## Matching a required maximum zone-centre phonon frequency without LO shift within a set of crystals of space group Pmn2_1

Among 11 crystals of space group Pmn2_1, a crystal with a maximum zone-centre phonon frequency without LO shift of 313.5 cm⁻¹, within 30.0 cm⁻¹, was sought. Candidates were calculated one after another using SevenNet-l3i5 in SevenNet. Each candidate is listed below with its mean atomic mass, which was known before the search.

| candidate | mean atomic mass (u) |
|---|---|
| PdPtSiGe | 101 |
| NiPdSi2 | 55 |
| Cu2HgSiO4 | 52 |
| NiIrGe2 | 99 |
| NiAg2Sn | 98 |
| ZrGeO4 | 38 |
| TiMoSi2 | 50 |
| YTaO4 | 56 |
| MnCoB2 | 34 |
| InCuAgSn | 101 |
| Co2ReWP2 | 92 |

Candidates were picked using a trend seen in earlier results for crystals of space group Pmn2_1, where those with a higher mean atomic mass mostly showed a lower maximum zone-centre phonon frequency without LO shift.

The search began with YTaO4, whose maximum zone-centre phonon frequency without LO shift came out as 932.5 cm⁻¹.

The value was too high. The search moved to a higher mean atomic mass with InCuAgSn (101 u), which gave 153.2 cm⁻¹.

The last two results, joined by a straight line, suggested a mean atomic mass of about 92 u. The next run was therefore for Co2ReWP2, at 92 u, and gave 418.9 cm⁻¹.

A straight line through the last two results gave about 96 u for the mean atomic mass at the target. The candidate left closest to this was NiAg2Sn, at 98 u, and it gave 175.4 cm⁻¹.

The search ended without a match. Based on the results so far and the rule that guided the search, the wanted crystal was expected to have a mean atomic mass between 92 u and 98 u, but none of the untried candidates fell in that range. The closest result was that of Co2ReWP2, at 418.9 cm⁻¹.